Task: find the pressure that gave Al4Ni5Cu3 (P3m1) a lattice parameter c of 9.6214 Å, to within 0.0200 Å. The calculations were done with PBEsol in GPAW 26.7.0. Only 0, 5, 10, 15 and 20 GPa were open to calculation, so the answer had to be chosen from among these values.

Starting at 15 GPa, we found 9.6889 Å. At this stage the value was too high. It is known that pressure usually shortens the lattice parameters. The search therefore continued with 20 GPa, and the result was 9.6225 Å. The result was close enough to 9.6214 Å, within the tolerance, and the search stopped here.